Using optB86b-vdW in VASP 6.6.1, we vary the biaxial strain in the (001) plane for Hf3PbO8 (Immm) until its minimum direct gap comes to 1.77 eV, within 0.03 eV. The crystal structures were relaxed beforehand with r2SCAN. We can run the calculations at -3, -2, -1 and 0 %, and at no other settings.

At 0 %, the first result is 1.41 eV. Starting from an extreme setting gave a value that is too low. That leaves settings on one side only, and the next run, with -2 %, gives 1.76 eV. This is within the tolerance, so the search ends here.